**Finding the pressure that gives ZnCdO2 (P3m1) a chosen mean nearest-neighbour distance**

Calculations with PBE+U, run in VASP, can tell us at which pressure the mean nearest-neighbour distance of ZnCdO2 (P3m1) comes to 1.9698 Å, within a tolerance of 0.0040 Å. Only the following settings can be computed: 0, 5, 10 and 20 GPa.

The search opens at 0 GPa, with a result of 2.0212 Å.

It is known that pressure usually brings the atoms closer together. Because the result obtained so far is too high, the next run uses 5 GPa, and it yields 1.9943 Å.

If the result changed in a straight line, the target would lie at about 9.6 GPa. The run at 10 GPa, the nearest available setting, gives 1.9716 Å.

That result lies within the tolerance, and the search ends here, after three runs.